Finding a wanted minimum direct gap among crystals that contain oxygen

In this section I look among 13 crystals that contain oxygen for one whose minimum direct gap is 3.326 eV, to within 0.200 eV. Each candidate was calculated in turn with PBE+D3(BJ), using Quantum ESPRESSO. The atomic positions and cell shapes are those obtained by an earlier relaxation with PBEsol. To guide the search, I use the mean atomic mass, which is known for all candidates and given below.

| candidate | structure | mean atomic mass (u) |
|---|---|---|
| Al2GaInO6 | Cm | 33 |
| RbKO | P4/nmm | 47 |
| Si2SnO6 | C222 | 30 |
| KCuO | I4/mmm | 40 |
| SiGeSn2O8 | I-4 | 39 |
| Ca2Mg2OF6 | Pmmn | 24 |
| RbAgO | P4/nmm | 70 |
| AlPO4 | I-4 | 20 |
| NaCuO | I4/mmm | 34 |
| Mg3Zn2O5 | I4/mmm | 28 |
| SiO2 | C222_1 | 20 |
| Mg2GeSnO6 | R3 | 34 |
| MgZnCdO3 | P3m1 | 42 |

Earlier results for crystals that contain oxygen show that those with a higher mean atomic mass mostly have a smaller minimum direct gap. I use this to guide the choice of the next candidate.

For KCuO, the first candidate, I obtain 1.431 eV. Too low. The next choice is therefore Ca2Mg2OF6, with a lower mean atomic mass of 24 u. Its result is 4.774 eV. The straight line through the previous two points meets the target at a mean atomic mass near 31 u. I chose Si2SnO6, at 30 u, as the nearest remaining candidate and found 3.382 eV. This crystal is the one sought, and three runs were enough to find it.